### Crystals that contain aluminium with a given mean nearest-neighbour distance

This entry searches 11 crystals that contain aluminium for a mean nearest-neighbour distance of 2.660 Å within 0.030 Å. Each candidate is calculated in turn with PBEsol in VASP.

For every candidate the mean atomic mass is available beforehand:

| candidate | mean atomic mass (u) |
|---|---|
| Al3GaPN3 (P1) | 27.96 |
| Al3GaSb4 (Cc) | 79.71 |
| AlGa5Sb5As (Pmm2) | 88.28 |
| AlCuAg (P3m1) | 66.13 |
| Al3InO6 (R32) | 29.18 |
| Al5GaAs3P3 (P3m1) | 43.53 |
| Al8Sb4As3P (C2) | 59.91 |
| Al3InO6 (R-3) | 29.18 |
| Al2O3 (Cmc2_1) | 20.39 |
| Al4InSb5 (Cm) | 83.15 |
| Hf5Al2C3 (R-3m) | 98.24 |

Among crystals that contain aluminium, a higher mean atomic mass has mostly gone with a larger mean nearest-neighbour distance in earlier results. The choice of the next candidate relies on this, within crystals that contain aluminium only.

1. A first calculation for AlCuAg yields 2.600 Å.
2. The next candidate, Al3GaSb4, has a higher mean atomic mass of 79.71 u and gives 2.660 Å.

This crystal is the one sought, and the search ends after two runs.